Which biaxial strain in its plane gives SnSe (single layer) a band gap of 1.059 eV, to within 0.010 eV? PBE runs in VASP 6.6.1 settle this. Runs are possible only at the following settings: 0, +0.75, +1.5 and +2.25 %.

At 0 % the first run gives 0.915 eV. Since the first run sat at one end of the range and came out too low, only the settings on the opposite side are left. +1.5 % is next and gives 1.063 eV. This matches the target of 1.059 eV within the tolerance, so the search ends after two runs. Interpolating between the runs gives about +1.459 % for exactly 1.059 eV.